CsRbSiI5Br (Imm2): finding the biaxial strain in the (001) plane that gives the wanted volume per atom

We want the volume per atom of CsRbSiI5Br (Imm2) to be 42.63 Å³, give or take 0.05 Å³. The setting we change is the biaxial strain in the (001) plane. Each run is a SevenNet-0 calculation in SevenNet. Keep the available settings in mind. They are 0, +0.8, +1.6 and +2.4 %, and nothing in between.

The first try is at 0 %, and it gives 42.24 Å³. The last value was too low. Since stretching a crystal usually gives it more volume, the right move is toward +0.8 %. The result there is 42.49 Å³.

Using a straight line through the last two runs, we expect the target near +1.25 %. The closest setting is +1.6 %, and it gives 42.72 Å³. Here the search ends without a match. Between the neighbouring settings +0.8 % and +1.6 %, the results bracket 42.63 Å³. Neither is close enough. The closer one is +1.6 %, at 42.72 Å³. A straight-line estimate puts the target at roughly +1.29 %.